The question here concerns SnGeSiC (Pmm2): what pressure brings its density to 5.992 g/cm³, give or take 0.040 g/cm³? Calculations with PBEsol, carried out in VASP, provide the answer. The calculations, however, can only be carried out at 0, 4, 8, 12 and 16 GPa, and at no other settings.

Starting at 0 GPa, we obtain 5.394 g/cm³.

The result up to this point is too low. It is known that pressure raises the density, so the setting has to be shifted accordingly, and with 4 GPa the calculation gives 5.606 g/cm³.

The linear estimate based on the two most recent runs is about 11.3 GPa. Since 12 GPa is the nearest setting available, we calculate there and find 5.964 g/cm³.

Since this is within the tolerance, no further runs are needed, and the search ends after three runs.

To close this part, the table below summarizes every run in the sequence in which it was carried out.

```
pressure (GPa)  density (g/cm³)
0                         5.394
4                         5.606
12                        5.964
```